Selecting crystals that contain lead by formation energy

Calculations with MACE-MPA-0 in MACE 0.3.16, done one candidate at a time, are used to find which of 12 crystals that contain lead has a formation energy of −2.15 eV/atom within 0.09 eV/atom. For every candidate the mean atomic mass is already available:

```
candidate           mean atomic mass (u)
Sn4Pb6Te6Se3S (C2)                   138
La2TiPbO6 (P4/mmm)                    63
Ca2TiPbO6 (I4/m)                      43
Sc2SnPbO6 (R3)                        51
BaZr2PbO6 (P4mm)                      62
Zn2FeRu3Pb2 (I4mm)                   113
Ba2PbAs2 (Cmc2_1)                    126
Ti2SnPb3O9 (Cm)                       65
Ag2PbO2 (C2/c)                        91
SnPbSeS (P4/mmm)                     109
HgPb5Te6 (P-6m2)                     167
PbO2 (Pbcn)                           80
```

Earlier results for crystals that contain lead show that those with a higher mean atomic mass mostly have a higher formation energy. This guides the choice among the candidates.

1. Ca2TiPbO6 comes first. Its formation energy is −2.52 eV/atom.
2. Since the result falls short of the target, Sc2SnPbO6 follows, its mean atomic mass being higher at 51 u. The result is −2.56 eV/atom.
3. Contrary to the rule of thumb, Sc2SnPbO6 lands further from the target. Other factors besides mean atomic mass play a part. With the result too low, Ti2SnPb3O9 is chosen for its higher mean atomic mass of 65 u. It returns −2.17 eV/atom.

Here the crystal that was looked for is found, and no further candidates are needed.